Calculations with PBEsol in ABINIT are used to find at which pressure the volume per atom of YTaO4 (P-4m2) comes to 11.20 Å³, within 0.02 Å³. The available settings are 0, 2, 4 and 6 GPa. No other settings can be run.

First run: 4 GPa, giving 10.97 Å³. So far the value is too low. We know that pressure lowers the volume per atom. The search therefore moves to 2 GPa and obtains 11.08 Å³. A straight line through the last two runs reaches the target at about -0.2 GPa. The nearest available setting is 0 GPa. It gives 11.20 Å³. This is within the tolerance, so the search ends.

The full list of runs is given below, in run order.

```
pressure (GPa)  volume per atom (Å³)
4                              10.97
2                              11.08
0                              11.20
```